Which biaxial strain in the (001) plane gives SiGeN2O (Cm) a density of 3.852 g/cm³, within 0.010 g/cm³? To find out, we calculate the density with CHGNet 0.3.0+D3(BJ) in the chgnet package at several settings. The choice is restricted to -1, 0, +1 and +2 %, since these are the only settings at which a run can be made.

Our first calculation is made at 0 %. It gives 3.824 g/cm³.

So far the value is too low. Physics gives a clear hint here: stretching a crystal usually lowers its density. Following that hint, we move to -1 % and obtain 3.888 g/cm³.

Between -1 % and 0 % the result passes 3.852 g/cm³, but there is no setting in between to try, and neither end lies close enough. We report 0 % as the closest, with 3.824 g/cm³. A linear estimate places the target near -0.4 %.